Aim: find the share of O replaced by S at which CdO (rock salt) has a volume per atom of 16.4 Å³, within 0.3 Å³. Method: PBEsol, run in VASP. The available settings are 0, 25, 50, 75 and 100 %, and no others.

The search begins at 75 %, which gives 18.2 Å³.

The value is above the target. With only one run the direction is unclear, so 50 % is tried next, giving 16.5 Å³.

That meets the target of 16.4 Å³ within the tolerance, so no further runs are needed.